My aim was to find the biaxial strain in the (001) plane for which the in-plane stress of CrFeCl4 (Cm) comes to 1.70 GPa with an accuracy of 0.20 GPa. I did this with rev-vdW-DF2 in VASP 6.6.1. I could only run the calculations at -2.4, -1.2, +1.2 and +2.4 %.

I began with a run at -2.4 %, which gave -2.16 GPa. The value so far was too low. Since more stretching needs more tensile stress, I moved to +1.2 %, which gave 0.94 GPa.

A straight line through the last two runs reaches the target at about +2.1 %. The nearest setting I could use was +2.4 %, and it gave 1.80 GPa. Since this lies within the tolerance, I took it as the final result and stopped.